## The density of states near the Fermi level of Tl2Ni3S2 (R-3m) as a function of biaxial strain in the (10-10) plane

At what biaxial strain in the (10-10) plane is the density of states near the Fermi level of Tl2Ni3S2 (R-3m) equal to 0.640 states/eV per atom, within 0.006 states/eV per atom? We settle this with PBEsol calculations in GPAW. Only the settings -3, -1.5, 0, +1.5 and +3 % can actually be computed here.

At 0 %, the first result is 0.601 states/eV per atom. Too low so far. A second run at +3 %, to learn the direction, gives 0.643 states/eV per atom. That meets the target, so we stop after two runs. For exactly 0.640 states/eV per atom, interpolation between the runs gives about +2.79 %.